Searching crystals of space group Cm for a wanted minimum direct gap

We search 9 crystals of space group Cm for a minimum direct gap of 0.59 eV, within 0.05 eV. Each candidate needs its own calculation. These use LDA in CP2K 2026.2.

We start from known values. The table shows the mean nearest-neighbour distance of each candidate, taken from earlier calculations.

```json
[
  {"candidate": "Al2GaSb2P", "mean nearest-neighbour distance (Å)": 2.45},
  {"candidate": "Al5InSb4As2", "mean nearest-neighbour distance (Å)": 2.54},
  {"candidate": "ScAl2InS6", "mean nearest-neighbour distance (Å)": 2.34},
  {"candidate": "Mo3Se2S4", "mean nearest-neighbour distance (Å)": 2.41},
  {"candidate": "GaAlSb2", "mean nearest-neighbour distance (Å)": 2.63},
  {"candidate": "ScAlGaN3", "mean nearest-neighbour distance (Å)": 1.92},
  {"candidate": "Cd3SeS2", "mean nearest-neighbour distance (Å)": 2.53},
  {"candidate": "AlGaInAs3", "mean nearest-neighbour distance (Å)": 2.46},
  {"candidate": "Ga3InO6", "mean nearest-neighbour distance (Å)": 1.88}
]
```

The choice is guided by earlier results for crystals of space group Cm. In those, the mean nearest-neighbour distance and the minimum direct gap mostly move in opposite directions. A larger mean nearest-neighbour distance therefore points to a smaller minimum direct gap.

First comes Cd3SeS2. The calculated minimum direct gap is 0.68 eV. The last result is too high. We therefore try Al5InSb4As2, whose mean nearest-neighbour distance of 2.54 Å is larger. This gives 0.58 eV. The result is close enough to the target. This crystal is the answer.